Finding the biaxial strain in the (001) plane at which Ge2SiN4 (P2_1/m) reaches a target density

At what biaxial strain in the (001) plane does Ge2SiN4 (P2_1/m) reach a density of 4.813 g/cm³, within 0.009 g/cm³? Calculations with LDA in CP2K 2026.2 can answer that, as follows. The set of settings is fixed at -1.5, -0.75, 0, +0.75 and +1.5 %, and runs outside that set are not possible.

A first run at −1.5 % comes out at 4.900 g/cm³. The value so far is too high. Since stretching a crystal usually lowers its density, the next setting to try is 0 %, which gives 4.807 g/cm³. This result is close enough to 4.813 g/cm³, and the search ends after two runs.